The goal is to find the thickness of a film with (001) faces at which the band gap for Na2S (Pnma) comes to 1.880 eV, within 0.005 eV. I ran PBE+D4 calculations in CP2K at several settings. The crystal structures were relaxed beforehand with a different method, PBEsol. Only 4.2, 8.3, 12.5 and 16.6 Å are available as settings for the runs, so intermediate values can't be checked directly.

I started at 4.2 Å and got 1.621 eV. Since the first run used an extreme setting and its value was too low, the search can only move one way from there. The next run, with 12.5 Å, gave 1.869 eV. That was a step in the right direction but too small. At 16.6 Å, further on, the result is 1.882 eV. 16.6 Å does it, with 1.882 eV. The target of 1.880 eV was reached in three runs.

The table below gathers every run from the steps above, in chronological order.

| thickness (Å) | band gap (eV) |
|---|---|
| 4.2 | 1.621 |
| 12.5 | 1.869 |
| 16.6 | 1.882 |